Which of 12 crystals that contain niobium has a formation energy of -0.918 eV/atom, within 0.090 eV/atom? We calculate the formation energy with PBEsol in CP2K, one candidate at a time.

Here is the mean nearest-neighbour distance for each candidate, as found in earlier calculations.

| candidate | mean nearest-neighbour distance (Å) |
|---|---|
| NbVN2 (P3m1) | 1.899 |
| Ta2NbMoP4 (Pmm2) | 2.489 |
| SrCaNb2O6 (Imm2) | 2.118 |
| SrNb2SnO6 (P4/mmm) | 2.189 |
| NaNbO3 (R-3) | 1.994 |
| Sr2NbBiO6 (I4/m) | 2.147 |
| Nb2AsP3 (Cm) | 2.510 |
| TaNbAs2 (Cm) | 2.613 |
| TiTaNb2Al8 (Cm) | 2.712 |
| Ta3Nb (Fm-3m) | 2.842 |
| TaNbAg2O6 (C2) | 1.987 |
| TiNb4N5 (C2/m) | 2.148 |

Among crystals that contain niobium, earlier results show that the formation energy is mostly higher when the mean nearest-neighbour distance is larger. This guides our choice of candidate. First up is TiNb4N5, for which we obtain -1.386 eV/atom. Since the value falls short, we look for a larger mean nearest-neighbour distance. SrNb2SnO6 has 2.189 Å, and its result is -2.458 eV/atom. The result for SrNb2SnO6 moved away from the target, against the rule of thumb. So the mean nearest-neighbour distance is not all that counts, and we go on with the search. To bring the value up toward the target, we try TiTaNb2Al8, with a larger mean nearest-neighbour distance of 2.712 Å. The result is -0.337 eV/atom. A linear estimate from the last two results suggests a mean nearest-neighbour distance of about 2.569 Å. Among the crystals still left, TaNbAs2 is nearest, at 2.613 Å. Its result is -0.354 eV/atom. The result is above the target. Following the rule of thumb, we move to a smaller mean nearest-neighbour distance and choose Ta2NbMoP4 (2.489 Å), which gives -0.965 eV/atom. This crystal matches the target closely enough, and the search is complete.